Target density of LiPtF6 (R-3): scan over biaxial strain in the (0001) plane

The task was to find the biaxial strain in the (0001) plane at which the density of LiPtF6 (R-3) reached 5.533 g/cm³, within 0.009 g/cm³. This was answered with calculations using rSCAN in VASP 6.6.1. The available settings were -0.75, 0, +0.75 and +1.5 %, and no runs were made at other values.

A first run was made at 0 %. It gave 5.643 g/cm³. So far the value had been too high. It is established that stretching a crystal usually lowers its density, so +1.5 % was chosen for the next run, and it gave 5.528 g/cm³. This was within the tolerance, and the search ended there. An interpolation between the runs gave about +1.435 % as the setting for exactly 5.533 g/cm³.